The aim here is a volume per atom of 9.93 Å³ for SiC (P6_3mc), accurate to 0.02 Å³, and the setting to vary is the biaxial strain in the (0001) plane. All runs use LDA in ABINIT. The calculations are limited to a fixed set of settings, namely -1, -0.5, 0, +0.5 and +1 %, and no values in between are available.

We begin at +1 % and obtain 10.30 Å³. The value so far is too high. Since stretching a crystal usually gives it more volume, the next setting should lie on the side this indicates, and so we take +0.5 %, which gives 10.21 Å³.

A straight line through the last two runs reaches the target at about -1.06 %. The nearest available setting is -1 %, and it gives 9.93 Å³. That meets the tolerance, and we can stop after three runs.